We search for the pressure that brings the Fermi velocity of LaS (rock salt) to 8.768 ×10⁵ m/s. The tolerance is 0.005 ×10⁵ m/s. All runs use PBE in PySCF. The geometries used here were relaxed with PBEsol first. The settings available for runs are 0, 0.5, 1 and 1.5 GPa, and no others.

The search begins with a run at 1 GPa, which gives 8.735 ×10⁵ m/s. This is too low. One run does not show which way to go. A second run at 0 GPa gives 8.665 ×10⁵ m/s. Drawing a straight line through the last two results gives about 1.47 GPa. The nearest setting we can use is 1.5 GPa. There the value is 8.768 ×10⁵ m/s. This is within the tolerance of the target, 8.768 ×10⁵ m/s. The search ends here, after three runs.